For ZnCO3 (R-3c), the Young's modulus should reach 182 GPa, within 2 GPa. The pressure needed is found with PBEsol in VASP. The choice is limited to 0, 2.5, 5 and 10 GPa, since runs are possible only there.

The search starts at 0 GPa, which gives 146 GPa. Too low at the end of the range: the first run leaves only one side to search. Running 2.5 GPa next gives 156 GPa. The last two runs, joined by a straight line, point to about 9.0 GPa. At 10 GPa, the nearest available setting, the value is 183 GPa. That lies close enough to the target of 182 GPa, and the search stops here.